### Selecting one of the crystals that contain tantalum by its Debye temperature

The search covered 12 crystals that contain tantalum, and the aim was a Debye temperature of 426 K, within 10 K. The Debye temperature was obtained for each candidate in turn with MACE-MPA-0 in MACE. The table below lists the mean atomic mass of the candidates, which was known before the search began.

| candidate | structure | mean atomic mass (u) |
|---|---|---|
| Ti3TaNbRu5 | Pm | 92.28 |
| TaMoO4 | Cmmm | 56.82 |
| TaNbN | P31m | 95.95 |
| Ta3Nb3Al4 | Amm2 | 92.95 |
| Ta2NbCo12Mo | Imm2 | 78.62 |
| Ta3W3N4 | P4mm | 115.04 |
| TaB2 | I4_1/amd | 67.52 |
| Ta2CoMo | Heusler | 129.20 |
| TaW2B6 | R-3m | 68.17 |
| TaIr2MoSi2 | Pmn2_1 | 119.58 |
| TaPt2Mo | Pmm2 | 166.77 |
| Ba4TaGaO8 | C2/m | 66.28 |

In choosing among the candidates, use was made of earlier results for crystals that contain tantalum: those with a higher mean atomic mass had mostly shown a lower Debye temperature. Starting with TaPt2Mo, the calculation gave 313 K. The value lay below the target. The next candidate therefore had a lower mean atomic mass: TaIr2MoSi2, with 119.58 u, which gave 354 K. Since the result was too low, the search moved to Ta3Nb3Al4, a crystal with a lower mean atomic mass of 92.95 u. Its value was 424 K. This crystal was therefore the one sought, and the search ended after three runs.